### Finding a crystal with the wanted surface energy among films that contain indium

The goal is a surface energy of 0.53 J/m², within 0.03 J/m², among 13 films that contain indium. We calculate candidates one by one with PBEsol in VASP.

Previous calculations supply the mean nearest-neighbour distance for all candidates. We list them here.

```
candidate	crystal structure	film	mean nearest-neighbour distance (Å)
InAgSe2(110)	I-42d	4.3 Å	2.5295
GaInO3(10-10)	P6_3/mmc	11.5 Å	1.9715
In5Sn(010)	C2/m	3.4 Å	3.0081
InN(11-20)	wurtzite	7.1 Å	2.0991
In3Sb2As(11-20)	P-3m1	4.1 Å	2.7109
SrIn2Pt(001)	Cmcm	7.9 Å	2.8091
Al4InP5(11-20)	R3m	7.8 Å	2.3545
ScInO3(100)	C2/m	5.7 Å	2.0465
MgIn2(010)	C2/m	6.5 Å	3.1561
Ga4InAs2P3(010)	Cm	5.9 Å	2.3836
AlIn4P5(11-20)	R3m	8.2 Å	2.4676
LiInSn(110)	half-Heusler	9.4 Å	2.8651
InP(110)	rock salt	3.9 Å	2.5293
```

Among films that contain indium, a larger mean nearest-neighbour distance mostly goes with a lower surface energy, according to earlier results. This guides which candidate we try.

1. For Al4InP5(11-20), the first candidate, we get 0.87 J/m².
2. Too high, so we pick SrIn2Pt(001), with a larger mean nearest-neighbour distance of 2.8091 Å, and get 1.02 J/m².
3. Contrary to the rule of thumb, the value for SrIn2Pt(001) lies further off, so the mean nearest-neighbour distance is not the whole story. Since the value is too high, we try In5Sn(010), which has a larger mean nearest-neighbour distance (3.0081 Å). It gives 0.52 J/m².

So this crystal is the one we look for, found after three runs.